On the share of Ge replaced by Si required for a given band gap of AlGaGeO5 (Pc)

For AlGaGeO5 (Pc), the share of Ge replaced by Si is sought at which the band gap comes to 2.96 eV, within 0.04 eV. Each run is a calculation with PBE in VASP. The set of settings at which calculations were possible is limited to 0, 25, 50, 75 and 100 %.

Calculated at 75 %, the value is 3.52 eV. The result exceeds the target, but one run alone does not show which way to move. A second run at 100 % gives 3.80 eV. A straight line through the last two results reaches the target at about 25 %. The nearest available setting is 25 %, which gives 3.07 eV. Although the previous step brought the value closer to the target, it did not go far enough. The next run is made further on, at 0 %, and yields 2.87 eV. Between the adjacent settings 0 % and 25 % the result passes the target of 2.96 eV, but neither lies within the tolerance. The nearest result is that of 0 %, namely 2.87 eV. By linear interpolation, the target would be reached at about 11 %.